## Searching over the biaxial strain in its plane for a target band gap in Ga5In3Se8 (single layer)

For Ga5In3Se8 (single layer), which biaxial strain in its plane gives a band gap of 1.94 eV, to within 0.04 eV? Calculations with LDA, run in VASP, will tell us. Calculations are possible at -2, -1, 0, +1 and +2 %, but not at any setting in between.

Starting at 0 %, we obtain 1.79 eV. That value is too low, but a single run does not show in which direction to move. A second run at -2 % gives 2.13 eV.

From a straight line through the two most recent points, the target lies near -0.9 %. At -1 %, the nearest available setting, the result is 1.96 eV. This result is close enough to the target, so no further runs are needed.